# Target density for PdPt3Si2Ge2 (Pm): search over pressure

For PdPt3Si2Ge2 (Pm), the pressure giving a density of 12.73 g/cm³ within 0.03 g/cm³ is located by calculations with LDA in GPAW. Calculations are available only at the following settings: 0, 2, 4 and 8 GPa.

Run 1 is made at 0 GPa and gives 12.21 g/cm³. It is known that pressure raises the density. As the value was too low, the search moved to 4 GPa, and the result was 12.47 g/cm³. The linear estimate from the last two runs is about 8.0 GPa. The run is made at 8 GPa, the nearest available setting, and gives 12.71 g/cm³. This meets the target within the tolerance. In total, three runs were needed.

The table below lists all runs described above, in the order in which they were made.

| pressure (GPa) | density (g/cm³) |
|---|---|
| 0 | 12.21 |
| 4 | 12.47 |
| 8 | 12.71 |